This section finds, by PBEsol calculations in GPAW, the pressure at which the lattice parameter b of GeAs2Te2S2 (Cm) comes within 0.0030 Å of 5.3870 Å. Calculations are available only at 0, 2, 4 and 6 GPa.

At 0 GPa, the calculation yields 5.4850 Å. The result is too high. The next setting, 2 GPa, was taken on the side indicated by the fact that pressure usually shortens the lattice parameters. It gave 5.4314 Å. The straight line through the previous two results meets the target at roughly 3.7 GPa, so the next run is at 4 GPa, the closest setting available. It gives 5.3876 Å. This satisfies the tolerance for the target value 5.3870 Å, and the search ends after three runs.